# Setting the mean nearest-neighbour distance of MgCl2 (rutile) by means of biaxial strain in the (001) plane

The mean nearest-neighbour distance of MgCl2 (rutile) depends on the biaxial strain in the (001) plane. The aim is a value of 2.503 Å, within 0.001 Å. The runs use PBE in VASP 6.6.1. Calculations are available only at -2, -1, 0, +1 and +2 %.

The search starts at 0 %. The result is 2.499 Å.

The target is higher than this. To learn which way to go, a second run is made at -1 %. It yields 2.503 Å. The target of 2.503 Å is met at -1 %, with 2.503 Å. In total, two runs were needed.